Selecting a crystal with a target work function from films with (110) faces that contain tin

We searched 16 films with (110) faces that contain tin for a crystal whose work function equals 4.09 eV to within 0.03 eV, calculating one candidate at a time with r2SCAN in the unnamed code. The table below gives the mean nearest-neighbour distance for each candidate, as obtained in previous calculations.

| candidate | crystal structure | film | mean nearest-neighbour distance (Å) |
|---|---|---|---|
| HfTiNi2Sn2(110) | Pmn2_1 | 7.6 Å | 2.502 |
| Mn5Al3Co10Sn2(110) | – | 10 Å, Sn at the surface | 2.422 |
| Li7Sn2(110) | Cmmm | 11.9 Å | 2.671 |
| Al2Ni3Sn(110) | – | 12 Å, Sn at the surface | 2.464 |
| IrSnSe(110) | P2_1/c | 8.6 Å | 2.481 |
| InSn(110) | P4/mmm | 11.7 Å | 3.119 |
| ScAuSn(110) | half-Heusler | 20.7 Å | 2.773 |
| Al2Cu3Sn10(110) | – | 8 Å, Al at the surface | 2.619 |
| ZrPtSn(110) | half-Heusler | 11.3 Å | 2.698 |
| Cu3Au2Sn10(110) | – | 8 Å, Au at the surface | 2.573 |
| CuSn4(110) | – | 8 Å, Sn at the surface | 2.614 |
| BeSnSb2(110) | I-42d | 6.4 Å | 2.506 |
| MgNi2Sn(110) | Heusler | 6.5 Å | 2.557 |
| Al2Ni3Cu3Sn(110) | – | 12 Å, Sn at the surface | 2.437 |
| Sn(110) | fcc | 3.4 Å | 3.162 |
| InAuSn(110) | C2/m | 10.7 Å | 2.757 |

The choice was guided by earlier results for films with (110) faces that contain tin, in which a larger mean nearest-neighbour distance mostly went with a smaller work function.

For Al2Ni3Sn(110), the first crystal calculated, the result was 4.25 eV. The result was too high, so a crystal with a larger mean nearest-neighbour distance was chosen next: Cu3Au2Sn10(110), with a mean nearest-neighbour distance of 2.573 Å. It gave 4.15 eV. The straight line through the previous two results reached the target at a mean nearest-neighbour distance of about 2.638 Å. Among those left, Al2Cu3Sn10(110) was nearest, at 2.619 Å, and its result was 4.30 eV. The result for Al2Cu3Sn10(110) moved away from the target, against the rule of thumb, so the mean nearest-neighbour distance did not determine the outcome by itself. The search continued. Since the value exceeded the target, the next candidate had a larger mean nearest-neighbour distance. This was ScAuSn(110) (2.773 Å), which gave 4.08 eV. This crystal was therefore the one sought, and the search ended.